To find out which biaxial strain in the (110) plane brought the band gap of BaCaTi2O6 (Fm-3m) to 1.60 eV (within 0.01 eV), I did a series of calculations in the unnamed code with PBEsol. I was limited to runs at 0, +1, +2 and +3 %, so no intermediate settings were tried.

The first run, at 0 %, gave 1.85 eV.

The result from the first run, made at an end setting, was too high. Because no setting existed past that end, the search could only continue in one direction, and +2 % gave 1.69 eV.

Drawing a straight line through the last two results put the target at roughly +3.1 %, so I ran the closest available setting, +3 %. It gave 1.60 eV.

With that run inside the tolerance, the search was complete after three runs.